This search concerns 10 crystals that contain tin, of which one with an estimated Vickers hardness within 0.1 GPa of 6.1 GPa is to be found. Each candidate is evaluated separately in UPET 0.3.1 with PET-OMAD-S.

Earlier calculations provide the bulk modulus for every candidate, as shown below.

| candidate | bulk modulus (GPa) |
|---|---|
| SiGe3Sn2 (P3m1) | 56 |
| SiGeSn2 (C2/m) | 53 |
| Si5Ge6Sn (Pm) | 70 |
| Si8Ge3Sn (C2) | 77 |
| Si4GeSn (C222_1) | 73 |
| Si5Sn3 (P-43m) | 64 |
| Si3SnC4 (R3m) | 185 |
| SiGe4Sn (I-4m2) | 61 |
| Ge4SnC (I-4m2) | 79 |
| Ge5Sn7 (P3m1) | 46 |

In earlier results for crystals that contain tin, the bulk modulus and the estimated Vickers hardness mostly rise together: a higher bulk modulus goes with a higher estimated Vickers hardness. This trend is used in selecting the next candidate.

1. A first calculation for SiGe3Sn2 gave an estimated Vickers hardness of 4.5 GPa.
2. Being below the target, the result points to a higher bulk modulus. For Si5Ge6Sn (bulk modulus 70 GPa), the calculation gave 5.8 GPa.
3. A straight line through the last two results put the target at a bulk modulus of about 73 GPa. Of the remaining candidates, Si4GeSn came nearest (73 GPa) and gave 6.1 GPa.

The target of 6.1 GPa is thereby met within the tolerance, and this crystal is identified as the one sought.